I searched for the pressure that gives SrGeO3 (R32) a volume per atom of 11.909 Å³, accepting a deviation of 0.080 Å³. All runs used PBE with the unnamed code. Please keep in mind that only 0, 5, 10, 15 and 20 GPa can be computed. Intermediate settings are not accessible.

At 10 GPa, the calculation gives 12.271 Å³. At this point the result is too high. It is known that pressure lowers the volume per atom, so the search moves to 15 GPa. This gives 11.921 Å³. The result is within the tolerance, which ends the search after two runs.